You vary the pressure for GeO2 (rutile) until its basal-plane phonon-limited electron mobility at 300 K comes to 351.3 cm²/(V s) within 0.4 cm²/(V s). The calculations run in Quantum ESPRESSO with PBEsol. Mobilities combine HSE06 bands (VASP) with GGA electron–phonon couplings (Quantum ESPRESSO). For this task, you pick your runs from 0, 1.5, 3 and 6 GPa and from nothing else.

You start at 3 GPa and obtain 345.3 cm²/(V s).

Too low, and with only one point you cannot tell the direction. The next run, at 0 GPa, gives 351.2 cm²/(V s). This lies within the tolerance, so the search stops.